Using PBE+D2 in Quantum ESPRESSO, I look for the pressure at which the maximum zone-centre phonon frequency without LO shift of Si5Ge3 (P-43m) equals 482.42 cm⁻¹, within 0.60 cm⁻¹. Runs are available at 0, 0.5, 1, 1.5 and 2 GPa and at no other setting.

I start at 0 GPa and get 479.24 cm⁻¹.

Too low on the first run, at a setting that cannot be pushed further: so the remaining candidates all lie on one side. The next run uses 0.5 GPa and gives 482.41 cm⁻¹. The result lies within the tolerance, so I am done after two runs.